## Memo: volume per atom requirement and candidate selection among crystals of two elements

This memo reports a search among 14 crystals of two elements for one with a volume per atom of 16.2 Å³, to within 0.9 Å³. Candidates are calculated one after another with BLYP+D3 using VASP 6.6.1. Known values of mean atomic mass for all candidates are given in the following table.

| candidate | structure | mean atomic mass (u) |
|---|---|---|
| LiF | rock salt | 13 |
| HgSe | zinc blende | 140 |
| HgS | zinc blende | 116 |
| HfSi2 | Cmcm | 78 |
| TaSe2 | P6_3/mmc | 113 |
| BaS | rock salt | 85 |
| Au2Pb | cubic Laves | 200 |
| TiO2 | P4_2/mnm | 27 |
| ZrO2 | Pca2_1 | 41 |
| YSb | rock salt | 105 |
| Al2O3 | R-3 | 20 |
| Cu2O | Pn-3m | 48 |
| HfO2 | rutile | 70 |
| ZnS | wurtzite | 49 |

Guided by earlier results for crystals of two elements, where a higher mean atomic mass mostly came with a larger volume per atom, the search picks candidates accordingly.

Starting with Al2O3 gives a volume per atom of 9.1 Å³. With the result too low, the search moves to HfO2, whose mean atomic mass is 70 u, a higher value. It yields 12.8 Å³. A straight line through the last two results puts the target at a mean atomic mass of about 116 u. Of the remaining candidates, HgS comes nearest (116 u), and it gives 26.3 Å³. Drawing a straight line through the last two points places the target near a mean atomic mass of 82 u. BaS (85 u) is nearest among those left and gives 33.7 Å³. BaS goes against the rule of thumb, showing that mean atomic mass does not fully determine the result. Further candidates follow. Next, HfSi2, picked for its lower mean atomic mass of 78 u because the last value was too high. It returns 16.4 Å³. Since this crystal fits, the search stops after five runs.